At which pressure the mean nearest-neighbour distance of Cu3Ir (Cmmm) comes to 2.4342 Å, within 0.0020 Å, is settled here by calculations with PBEsol in Quantum ESPRESSO. Only the settings 0, 4, 8 and 12 GPa were available for the runs.

With 0 GPa as the first setting, the result is 2.4693 Å.

It is known that pressure usually brings the atoms closer together. With the present value too high, the next run therefore uses 8 GPa, which yields 2.4347 Å.

Here the tolerance is met, and the search stops after two runs in total.